The minimum direct gap of Al2InP3 (P3m1) depends on the pressure, and PBE runs in VASP are used to find where it reaches 2.133 eV, within 0.020 eV. The set of permitted settings is limited to 0, 2, 4, 6 and 8 GPa.

At 0 GPa, the first run yields 1.747 eV. With the first run at an end of the range and its value too low, only one direction is left to explore. The workflow continues with 4 GPa: 2.029 eV.

The last two runs define a straight line that meets the target at about 5.5 GPa. The nearest possible setting, 6 GPa, yields 2.126 eV. The target of 2.133 eV is met within the tolerance after three runs.